Search among crystals that contain germanium for a target minimum direct gap

To find which of 10 crystals that contain germanium reaches a minimum direct gap of 1.63 eV within 0.10 eV, we ran PBE+U calculations in VASP, one candidate at a time. The crystal structures had been relaxed with PBE before these calculations.

We used the known mean atomic mass of the candidates, listed here.

| candidate | mean atomic mass (u) |
|---|---|
| ZnGeN2 (Pna2_1) | 41.51 |
| ZnGeO3 (C2/m) | 37.20 |
| GeSn3O8 (Pmmm) | 46.40 |
| ZrHf2GeO8 (Pmm2) | 54.07 |
| ZrHf2GeO8 (P2) | 54.07 |
| ZnGeP2 (Pna2_1) | 49.99 |
| Zn2GeSnO6 (R3) | 41.81 |
| Si2GeO6 (C2) | 24.98 |
| Hf3GeO8 (Pmmm) | 61.34 |
| ZnGeAs2 (Pna2_1) | 71.96 |

Earlier results for crystals that contain germanium showed that those with a higher mean atomic mass mostly have a smaller minimum direct gap. This guided the choice of candidates. The search began with Si2GeO6. Its minimum direct gap was 4.74 eV. This was too high, so a crystal with a higher mean atomic mass came next: ZrHf2GeO8 (Pmm2), whose mean atomic mass is 54.07 u. It gave 1.04 eV. Joining the last two results by a straight line gave a mean atomic mass of about 49.43 u. We took ZnGeP2, the nearest remaining candidate at 49.99 u, and got 1.18 eV. A straight line through the last two results put the target at a mean atomic mass of about 36.88 u. The nearest remaining candidate was ZnGeO3 (37.20 u), which gave 1.49 eV. No crystal was found. The rule used for the search, together with the results up to that point, placed the required mean atomic mass between 24.98 u and 37.20 u. None of the remaining candidates had a value there. Of the crystals computed, ZnGeO3 came closest, with 1.49 eV.